**Search over thickness of a film with (010) faces for a chosen ionisation energy of Ga3AlAs4 (Cm)**

For Ga3AlAs4 (Cm) we search for the thickness of a film with (010) faces that gives an ionisation energy of 5.722 eV within 0.020 eV. Each run is an HSE06@PBE calculation in GPAW. The atomic positions and cell shapes used here were obtained earlier with LDA. The setup allows runs at 4, 6, 7.9 and 9.9 Å and at nothing in between.

The first run, at 4 Å, gives 5.969 eV. Because the first run already used an extreme setting and its value was too high, the search can only move in one direction. We tried 7.9 Å next, which gives 5.624 eV. The target lies between the results at 4 Å and 7.9 Å, so the next run is at 6 Å, between the two. It gives 5.727 eV. That is close enough to 5.722 eV to count, so the search ends after three runs.